Search for a given maximum zone-centre phonon frequency without LO shift among crystals of space group Fddd

Which of 11 crystals of space group Fddd has a maximum zone-centre phonon frequency without LO shift of 291.7 cm⁻¹, within 8.0 cm⁻¹? Candidates are calculated one after another with PBE in the unnamed code.

Known values of the mean nearest-neighbour distance from earlier calculations are collected for all candidates here.

| candidate | mean nearest-neighbour distance (Å) |
|---|---|
| K2Au2GeSe4 | 2.659 |
| VSi2 | 2.470 |
| LiAuTe | 2.696 |
| K2Na2GeSe4 | 2.711 |
| NbSi2 | 2.558 |
| ZrSi2 | 2.662 |
| TaSi2 | 2.548 |
| LiAuO | 2.010 |
| LiAuS | 2.410 |
| K2Li2GeSe4 | 2.643 |
| K2Ag2GeSe4 | 2.655 |

For crystals of space group Fddd, earlier results show that the maximum zone-centre phonon frequency without LO shift is mostly lower where the mean nearest-neighbour distance is larger. This rule guides which candidate comes next.

1. LiAuS comes first. Its maximum zone-centre phonon frequency without LO shift is 340.9 cm⁻¹.
2. Too high a value calls for a larger mean nearest-neighbour distance. The candidate TaSi2, with 2.548 Å, is calculated next and gives 416.8 cm⁻¹.
3. Contrary to the rule of thumb, TaSi2 lands further from the target. Other factors besides mean nearest-neighbour distance play a part. Since the result exceeds the target, K2Na2GeSe4 follows, its mean nearest-neighbour distance being larger at 2.711 Å. The result is 273.4 cm⁻¹.
4. Joining the two latest results by a straight line points to a mean nearest-neighbour distance of roughly 2.690 Å. LiAuTe, with 2.696 Å, is nearest among those left and yields 286.2 cm⁻¹.

The search ends here, since this crystal meets the target of 291.7 cm⁻¹.